Calculations with PBEsol in the unnamed plane-wave code are run on 16 crystals that contain fluorine in turn. The aim is a band gap of 4.11 eV. The tolerance is 0.30 eV. For all candidates, the mean atomic mass is known in advance. It is listed in the following table.

| candidate | mean atomic mass (u) |
|---|---|
| CaF2 (Pnma) | 26.02 |
| LaSF (P4/nmm) | 63.32 |
| Rb2LiRhF6 (Fm-3m) | 39.48 |
| ZrVF6 (Fm-3m) | 32.02 |
| SbS2NF6 (C2/m) | 31.39 |
| Cs2RbCuF6 (Fm-3m) | 52.88 |
| RbAsF6 (R-3) | 34.30 |
| NaHF2 (C2/m) | 15.50 |
| KMgF3 (Cmmm) | 24.08 |
| LiF (zinc blende) | 12.97 |
| GeF4 (I-43m) | 29.72 |
| AlTlF4 (P4/mmm) | 51.23 |
| MnSnF6 (R-3) | 35.95 |
| PbF2 (Pnma) | 81.73 |
| LaBiS2F (P4/nmm) | 86.20 |
| BaMgF4 (Cmc2_1) | 39.60 |

Earlier results for crystals that contain fluorine show that those with a higher mean atomic mass mostly have a smaller band gap. This guides the choice of candidates.

The first candidate is GeF4. Its band gap comes out as 5.68 eV. The value is too high. BaMgF4 is calculated next, because its mean atomic mass of 39.60 u is higher. The result is 6.99 eV. The rule of thumb fails for BaMgF4, whose result moved away from the target. This shows that the mean atomic mass does not explain everything. The search proceeds. Since the value is too high, the next crystal needs a higher mean atomic mass. LaSF has a mean atomic mass of 63.32 u. Its calculated value is 1.28 eV. Fitting a straight line to the last two results gives a mean atomic mass of about 51.56 u. Of the candidates left, AlTlF4 is closest, with 51.23 u. It yields 4.15 eV. This crystal meets the tolerance. The search among candidates is complete.